The question is which of 11 films with (0001) faces has a surface energy of 0.714 J/m², within 0.060 J/m². I calculated the surface energy one candidate at a time with PBE in GPAW. The table below lists the mean nearest-neighbour distance of every candidate, as known from earlier calculations.

```
candidate,crystal structure,film,mean nearest-neighbour distance (Å)
Li3Bi(0001),P6_3/mmc,4.3 Å,2.676
Pd2Rh(0001),CdI2 type,6.7 Å,2.728
Ag(0001),hcp,9.6 Å,2.917
Nb3Te4(0001),P6_3/m,7.3 Å,2.713
Ti(0001),hcp,13.9 Å,2.784
TiC(0001),P6_3/mmc,17.2 Å,2.083
Al3Ni2(0001),P-3m1,14.8 Å,2.442
PdPt3Bi8(0001),R-3,3.9 Å,2.934
Ru3Re(0001),P6_3/mmc,6.5 Å,2.596
Al(0001),P6_3/mmc,7.1 Å,2.842
Ni(0001),hcp,6.1 Å,2.473
```

Among films with (0001) faces, a larger mean nearest-neighbour distance has mostly gone with a lower surface energy in earlier results. I relied on that when picking candidates. For Ti(0001), my first candidate, the surface energy is 1.974 J/m². This is too high, so a crystal with a larger mean nearest-neighbour distance is next: PdPt3Bi8(0001), with 2.934 Å. It gives 0.330 J/m². A straight line through the last two results puts the target at a mean nearest-neighbour distance of about 2.899 Å. Of the candidates left, Ag(0001) comes nearest with 2.917 Å, and it gives 0.724 J/m². That does it: Ag(0001) gives 0.724 J/m², close enough to 0.714 J/m². It took three runs.